The aim is to find, among 10 crystals that contain lead, one with a formation energy of -0.501 eV/atom, within 0.080 eV/atom. We calculate the formation energy for one candidate at a time with PBE in VASP 6.6.1. We already have the mean atomic mass for all candidates, as shown here:

| candidate | structure | mean atomic mass (u) |
|---|---|---|
| AgPb3 | Cu3Au type | 182.37 |
| Sn3Pb3TeSe2S3 | Cm | 113.29 |
| SiSn2PbO8 | C2 | 50.06 |
| Sn2Pb6SeS7 | Imm2 | 111.50 |
| Sr3Ti2PbO9 | P4/mmm | 47.32 |
| ZnSn2PbO6 | Cm | 60.60 |
| Sc2SnPbO6 | P4/mmm | 51.18 |
| Si2Ge4SnPb | Cm | 84.07 |
| TiSnPb2O6 | P4/mmm | 67.70 |
| PbSb2Te4 | I-4m2 | 137.30 |

Since earlier results for crystals that contain lead show a higher mean atomic mass mostly going with a higher formation energy, the search follows that pattern when choosing candidates.

The search begins with TiSnPb2O6, at -1.820 eV/atom. The result is below the target, so the next candidate should have a higher mean atomic mass. PbSb2Te4, with 137.30 u, comes out at -0.088 eV/atom. A linear estimate from the last two results points to a mean atomic mass of about 120.70 u. The closest remaining candidate is Sn3Pb3TeSe2S3, at 113.29 u, and it gives -0.455 eV/atom. So this is the crystal we were looking for.